**Selecting from crystals of space group P3m1 by their effective hole mass**

Which of 13 crystals of space group P3m1 has an effective hole mass of 0.9 mₑ, within 0.1 mₑ? We calculate the effective hole mass for one candidate at a time with r2SCAN+rVV10 in VASP 6.6.1. For each candidate, the band gap is available from previous calculations and is listed below.

\begin{tabular}{lr}
\hline
candidate & band gap (eV) \\
\hline
W2MoTe6 & 0.94 \\
PtSnS4 & 1.15 \\
InGeBi3Se7 & 0.79 \\
Zr2Sn2SeS7 & 0.75 \\
HfTiS4 & 0.65 \\
W2MoO6 & 0.38 \\
SnAsBr & 0.50 \\
LaScO3 & 3.96 \\
ScAlGaN3 & 1.73 \\
HfSnSe3S & 0.60 \\
SnPBr & 0.85 \\
YScAlN3 & 0.69 \\
ZnPbTeSe & 0.75 \\
\hline
\end{tabular}

To choose the next candidate, we rely on a trend seen in earlier results for crystals of space group P3m1: a larger band gap mostly comes with a larger effective hole mass.

For the first candidate, InGeBi3Se7, the calculation gives 0.5 mₑ. Since this falls short, the next candidate should have a larger band gap. We take ScAlGaN3, with 1.73 eV, and get 0.7 mₑ. To bring the result up, we choose LaScO3, whose band gap is larger at 3.96 eV. The calculation gives 2.0 mₑ. The results so far and the rule that guided the search indicate that the crystal we are after should have a band gap between 1.73 eV and 3.96 eV. None of the untried candidates falls in that range, so the search ends here without a match. The closest result was that of ScAlGaN3, at 0.7 mₑ.